This brief records a search among 13 crystals of space group P4/mmm for a density of 10.7 g/cm³ (tolerance 0.4 g/cm³). Each candidate is calculated in turn with Quantum ESPRESSO at the PBEsol level. Each candidate is listed below together with its known mean atomic mass.

| candidate | mean atomic mass (u) |
|---|---|
| Pb4SeS3 | 125.49 |
| Ta2CoCu | 121.09 |
| CoSi2 | 38.37 |
| Al2RuOs | 86.32 |
| NiCu | 61.12 |
| ZnNiAu2 | 129.50 |
| K2TaNbO6 | 44.80 |
| Na4H3F | 14.25 |
| ZnNiRu2 | 81.55 |
| NbAl2Ni4Mo | 59.70 |
| Cd3Ag2 | 110.59 |
| RuMoN2 | 56.26 |
| Ca2ZrHfO6 | 44.59 |

For crystals of space group P4/mmm, previous results indicate that the density is mostly higher where the mean atomic mass is higher. The choice of candidates is guided accordingly. The first candidate is Ta2CoCu, with a density of 14.4 g/cm³. The result is too high, so a crystal with a lower mean atomic mass is taken next: ZnNiRu2, with a mean atomic mass of 81.55 u. It gives 10.7 g/cm³. With this result inside the tolerance, the crystal is identified and the search stops.